Finding the pressure that sets the birefringence of AgPN2 (I-42d)

We wish to know the pressure at which the birefringence of AgPN2 (I-42d) comes to -0.078, give or take 0.001. Calculations with PBEsol, carried out in the unnamed plane-wave code, will settle the question. The calculations can be carried out only at the following settings: 0, 4, 8, 12 and 16 GPa.

We begin at 0 GPa and obtain -0.069. The opening run, at an extreme setting, gave too high a value. That leaves settings on a single side. Next is 4 GPa, with a result of -0.072.

Drawing a straight line through the two most recent results, we expect the target near 12.0 GPa. We therefore run at 12 GPa, the closest setting to hand, and obtain -0.078. The value is now close enough to -0.078, and no further runs are needed.